For TaNO (P2_1/c), the strain along [001] under uniaxial stress giving a density of 10.724 g/cm³, to within 0.010 g/cm³, was sought through a series of calculations with PBE in VASP 6.6.1. The runs were restricted to the following settings: -3.6, -2.4, -1.2 and 0 %.

The run at -1.2 % came first and gave 10.789 g/cm³. The value so far was too high. Since stretching a crystal usually lowers its density, the next run used 0 %, which gave 10.720 g/cm³.

This lay within the tolerance, and no further settings were tried. Interpolated between the runs, 10.724 g/cm³ itself would have been obtained at about -0.07 %.